# Finding the biaxial strain in the (11-20) plane that gives a target density for ZnNiSn2 (P-3m1)

Calculations with PBEsol in VASP were used to find the biaxial strain in the (11-20) plane at which the density of ZnNiSn2 (P-3m1) is 8.141 g/cm³, within 0.009 g/cm³. Only -1.5, -1, -0.5 and 0 % can be run, and nothing in between.

A first run at 0 % yields 8.031 g/cm³. The value so far is too low. Since stretching a crystal usually lowers its density, the next setting to try is -1 %, which gives 8.117 g/cm³. Fitting a line through the last two results puts the target near -1.28 %. I ran the nearest setting, -1.5 %: 8.161 g/cm³. The search ends without a setting inside the tolerance. 8.141 g/cm³ lies between the results of the neighbouring settings -1.5 % and -1 %. Of the two, -1.5 % is closer, with 8.161 g/cm³. Drawing a straight line between both results gives about -1.27 % at the target.